### Finding the biaxial strain in the (001) plane that gives WSeS (Pm) the volume per atom we want

Our task is to find the biaxial strain in the (001) plane at which WSeS (Pm) has a volume per atom of 17.1 Å³, within 0.1 Å³. We shall do this by running GFN1-xTB calculations in tblite. We are limited to a fixed set of settings here, namely -3.6, -2.4, -1.2 and 0 %, so no other values can be chosen.

The first run, at 0 %, gives 17.9 Å³.

At the moment the value is too high. It helps to recall that stretching a crystal usually gives it more volume. Following this, we choose -1.2 %, and the result is 17.5 Å³.

Fitting a straight line to the last two runs puts the target at about -2.4 %. Running at the nearest available setting, -2.4 %, we obtain 17.1 Å³.

The result is close enough to the target value of 17.1 Å³, so no further runs are needed.